The aim is to identify, among 11 gallium vacancies, one with a defect formation energy of 1.6 eV within 0.1 eV, and to this end the candidates are calculated one at a time with PBE+D3(BJ) in the unnamed plane-wave code.

Earlier calculations have already provided the outward shift of the neighbours for every candidate, and these values are collected below.

```
candidate    crystal structure                                                                                           defect  mean outward shift of neighbours (Å)
GaIn3Se3S                 P3m1                                                                     Ga vacancy, cell of 31 atoms                                -0.528
GaS                       R-3m                           Ga vacancy, +2.4% biaxial strain in the (0001) plane, cell of 63 atoms                                -0.596
GaSe                     P-6m2                                                       Ga vacancy (site 2 of 2), cell of 31 atoms                                -0.589
Ga3InS4                   P3m1                                                       Ga vacancy (site 1 of 3), cell of 31 atoms                                 0.016
Ga3InSe4                  P3m1                                                       Ga vacancy (site 1 of 3), cell of 31 atoms                                -0.447
GaIn3Te2Se2               P3m1                                                                     Ga vacancy, cell of 31 atoms                                -0.562
Ga8Se5S3                  P3m1                                                       Ga vacancy (site 1 of 8), cell of 47 atoms                                 0.012
Ga3InSe3S                 P3m1      Ga vacancy (next to 1 Ga and 3 S), +2% biaxial strain in the (0001) plane, cell of 31 atoms                                 0.198
GaIn3Se4                  P3m1                                                                     Ga vacancy, cell of 31 atoms                                -0.524
Ga3InTeSe3                P3m1  Ga vacancy (next to 1 Ga and 3 Se), −0.75% biaxial strain in the (0001) plane, cell of 31 atoms                                -0.643
VGaTe4                    P2/m                                                                     Ga vacancy, cell of 23 atoms                                -0.133
```

The choice of candidates is guided by earlier results for gallium vacancies, in which the defect formation energy is mostly higher where the outward shift of the neighbours is larger.

The first candidate is the Ga vacancy in GaIn3Te2Se2, and its defect formation energy is calculated to be 2.0 eV. With the value too high, the next choice is the Ga vacancy in Ga3InTeSe3, which has a smaller outward shift of the neighbours of -0.643 Å and gives 1.4 eV. A straight line through the last two results puts the target at an outward shift of the neighbours of about -0.616 Å. Among the remaining candidates, the Ga vacancy in GaS comes nearest, with -0.596 Å, and it gives 1.1 eV. With the Ga vacancy in GaS, the result moves away from the target rather than towards it, indicating that the outward shift of the neighbours is not the whole story. The search continues with the remaining candidates. Because the value is below the target, the Ga vacancy in GaSe is tried next, since its outward shift of the neighbours of -0.589 Å is larger. It returns 1.6 eV. The search therefore ends with this crystal, which matches the target of 1.6 eV after four runs.